The band gap of SnO2 (rutile) is to be brought to 1.53 eV, within 0.05 eV, by adjusting the isotropic strain. Each setting is calculated with PBEsol using the unnamed code. Calculations are available only at the following settings: -3, -2.4, -1.8, -1.2, -0.6 and 0 %.

A first calculation at 0 % gives 0.92 eV.
The first run was made at a setting at one end of the range, and its value was too low, so only settings on one side remain. The next run therefore uses −1.8 %, which gives 1.53 eV.
The result agrees with the target of 1.53 eV within the tolerance, so the search stops here.